### SrTiAl2O6 (R32): control of the lattice parameter c by variation of the pressure

The question addressed here is which pressure yields a lattice parameter c of 12.917 Å for SrTiAl2O6 (R32), within 0.020 Å. It is answered by rSCAN calculations in GPAW. Runs can be carried out at 0, 2.5, 5 and 7.5 GPa and at no other settings.

Starting at 0 GPa, the calculation yields 12.957 Å.

Because pressure usually shortens the lattice parameters, and the current value is too high, the search was moved to 2.5 GPa. There, 12.870 Å was obtained. Neither 0 GPa nor 2.5 GPa gives a result within the tolerance of the target, although these neighbouring settings bracket 12.917 Å. The closest result is that of 0 GPa, 12.957 Å. By linear interpolation, the target would be reached at about 1.1 GPa.